### Finding the biaxial strain in the (001) plane that gives GaAlSb2 (P-4m2) the wanted volume per atom

For GaAlSb2 (P-4m2), the task is to tune the biaxial strain in the (001) plane until the volume per atom is 29.47 Å³ to within 0.05 Å³. The calculations were done with PBE in VASP 6.6.1. Only -3, -2, -1 and 0 % are available as settings for the runs, so intermediate values can't be checked directly.

At 0 %, the first calculation comes out at 30.13 Å³.

The current value is too high, and stretching a crystal usually gives it more volume. That makes -2 % the sensible next step. It gave 29.45 Å³. That's within the tolerance, so the search is done.